## Looking through crystals that contain gallium for the required mean nearest-neighbour distance

The task is to find, among 11 crystals that contain gallium, a crystal whose mean nearest-neighbour distance is 2.510 Å to within 0.030 Å. Each candidate is calculated separately using MACE 0.3.16 with MACE-MPA-0.

The candidates are listed below with their known values of mean atomic mass.

```
candidate          mean atomic mass (u)
Ga3AsP2 (I-4m2)                      58
Ga2In6Te7S (Amm2)                   110
Ta12GaGe3 (Fm-3)                    154
AlGaIn2N4 (Cm)                       48
GaAl3N4 (P-4m2)                      26
GaB6As (C2)                          26
Ga3InSb4 (P-43m)                    101
GaAuS2 (C2/m)                        83
Al2GaP3 (P3m1)                       36
Al2Ga2SbAs3 (Cm)                     67
Mn2AlGa2 (Cmmm)                      55
```

Earlier results for crystals that contain gallium indicate that the mean nearest-neighbour distance tends to be larger when the mean atomic mass is higher, so I chose candidates with this in mind.

1. The first calculation, for Ga2In6Te7S, gives 2.879 Å.
2. Since the result is too high, I moved to Al2Ga2SbAs3, whose mean atomic mass is lower at 67 u. The result is 2.502 Å.

I therefore ended the search here, since this is the crystal I set out to find.